We look for the biaxial strain in the (001) plane that gives Al4Sb3As (Amm2) a maximum zone-centre phonon frequency without LO shift of 348.6 cm⁻¹, within 0.5 cm⁻¹, using PET-OMAD-S calculations in UPET. The available runs cover -0.8, 0, +0.8 and +1.6 % and nothing in between.

We start at +1.6 % and obtain 341.3 cm⁻¹. The search began at one boundary of the settings, where the value proved too low. Moving to the only side left, it tries +0.8 % and finds 345.0 cm⁻¹. A straight line through the last two runs reaches the target at about +0.02 %. The nearest available setting is 0 %, which gives 348.4 cm⁻¹. This result falls inside the tolerance, and the search stops here.